Using PBEsol in VASP 6.6.1, we look for the pressure at which the volume per atom of Ni5Ge3 (C2/c) equals 11.213 Å³ to within 0.050 Å³. For this question the available settings are 0, 5, 10, 15 and 20 GPa. Intermediate values cannot be run.

The search begins at 10 GPa, with a result of 11.424 Å³. The result so far is too high, and pressure lowers the volume per atom. On that basis the search continues with 20 GPa, which returns 10.976 Å³.

Drawing a straight line through the last two results, we expect the target at about 14.7 GPa. The nearest setting we can use is 15 GPa, and it gives 11.187 Å³. With this result inside the tolerance, the search is complete. It took three runs in total.